Using VASP with PBEsol, the Debye temperature is calculated for one candidate at a time, to find which of 11 crystals of space group P4/mmm that contain palladium has a value of 276.34 K, within 8.00 K.

The following table shows the mean nearest-neighbour distance of the candidates, which is known from earlier calculations.

```
candidate  mean nearest-neighbour distance (Å)
Co5Pd                                   2.4416
Zr3Pd5                                  2.7743
AuPd2Sn                                 2.8287
NiPd2Sn                                 2.7481
TiPd                                    2.7525
AgPd2Sn                                 2.8097
CuPd2Sn                                 2.7545
LiScPd2                                 2.7227
FePdPt2                                 2.7165
Hf3Pd5                                  2.7549
PdRu                                    2.6713
```

Among crystals of space group P4/mmm that contain palladium, the Debye temperature has mostly been found to decrease as the mean nearest-neighbour distance becomes larger in earlier results, so this helped decide which candidate to try next.

AuPd2Sn is calculated first, with a result of 222.30 K. The value is too low. The next choice is therefore Hf3Pd5, which has a smaller mean nearest-neighbour distance of 2.7549 Å, and its result is 271.61 K. This is within the tolerance of the target, so this crystal is the one that was looked for.